# Reaching a target density in NiTe (NiAs type) by adjusting the strain along [0001] under uniaxial stress

We want to find the strain along [0001] under uniaxial stress at which NiTe (NiAs type) has a density of 8.848 g/cm³, give or take 0.005 g/cm³. To find it, we run PBEsol calculations in VASP. The available settings are limited to -3, -2, -1 and 0 %.

Starting at 0 %, the result is 8.741 g/cm³.

Our current value is too low, and stretching a crystal usually lowers its density. The search therefore moves to −2 %, which gives 8.814 g/cm³.

Drawing a straight line through the last two results, we expect the target near −2.9 %. We take the closest available setting, −3 %, and get 8.850 g/cm³.

This lies within the tolerance around the target of 8.848 g/cm³, and the search stops after three runs.

The following table gathers every run described so far, listed in the order they were made.

```
strain (%)  density (g/cm³)
0                     8.741
−2                    8.814
−3                    8.850
```